Here is the question. Which of these 13 films with (010) faces has an electron affinity of 2.55 eV, within 0.10 eV? We calculate the electron affinity one candidate at a time, with HSE06@PBE in GPAW 26.7.0. All structures had already been relaxed with r2SCAN. The values here were calculated on those structures. First, the known values. Earlier calculations give each candidate's band gap, as listed here.

```
candidate       crystal structure              film  band gap (eV)
YNbO4(010)                   Imm2            13.2 Å           5.47
NaHO(010)                  P2_1/m             5.1 Å           4.09
SnSiO4(010)                  Cmmm             9.7 Å           3.20
MgSiN2(010)                Pna2_1            12.9 Å           4.32
BaCl2(010)                   Pnma             4.7 Å           7.09
AlIn2P3(010)                   Cc             3.5 Å           2.92
BaSnS2(010)                P2_1/c            18.7 Å           2.52
Si5Sn(010)                   Imm2  17.8 Å, H-capped           1.09
AlBN2(010)                     Cm             6.7 Å           3.32
Cd2HgSeS2(010)                 Cm             8.3 Å           2.05
ZrHfO4(010)                    Pc             5.0 Å           5.23
Si3Sn(010)                   Fmm2   4.8 Å, H-capped           1.66
ZnBeHgTe3(010)                 Cm             8.5 Å           2.34
```

Here is a rule of thumb for films with (010) faces. When the band gap is larger, the electron affinity is mostly smaller. Earlier results support this, and we use it to choose. Take MgSiN2(010) first. It gives 2.05 eV. That is too low. So we want a crystal whose band gap is smaller. We take AlBN2(010), with a band gap of 3.32 eV. It gives 2.55 eV. That is close enough to the target. This crystal is the one, and it took two runs to find.